Question: at what strain along [100] under uniaxial stress is the mean nearest-neighbour distance of Ba3Ti2SnO9 (Cmmm) equal to 2.1725 Å, within 0.0007 Å? Method: PBE calculations with the unnamed code. Only the settings -2.4, -1.2, 0, +1.2 and +2.4 % are available for runs.

Start with 0 %: the result is 2.1671 Å.

The value is too low. Since stretching a crystal usually moves its atoms apart, the next setting to try is +2.4 %, which gives 2.1723 Å.

That is close enough to 2.1725 Å, so we stop.